The question: at which pressure does the volume per atom of ThRh2 (P6_3/mmc) reach 17.783 Å³, within 0.030 Å³? We answer it with PBEsol calculations in the unnamed plane-wave code. Runs are possible only at 0, 1.5, 3, 4.5 and 6 GPa.

Starting at 0 GPa gives 18.405 Å³. So far the value is too high. Physics helps here: pressure lowers the volume per atom. The next run therefore uses 1.5 GPa and gives 18.243 Å³.

The linear estimate from the last two runs is about 5.8 GPa. We take 6 GPa, the closest available setting. The result is 17.798 Å³. So 6 GPa is the answer. It gives 17.798 Å³, which meets the target of 17.783 Å³.